Runs with PET-OMat-S in UPET determine at which biaxial strain in the (001) plane the strain normal to the plane of ZnCd2SeS2 (I-4m2) equals -0.656 %, within 0.100 %. For this question, the workflow performs runs at -1, -0.5, +0.5 and +1 % and at no intermediate setting.

A first run at -1 % returns 1.257 %.

The current result is too high, and a crystal that is stretched in a plane usually gets thinner across it. The next run therefore uses +0.5 % and yields -0.626 %. This value falls within the tolerance, and the search concludes.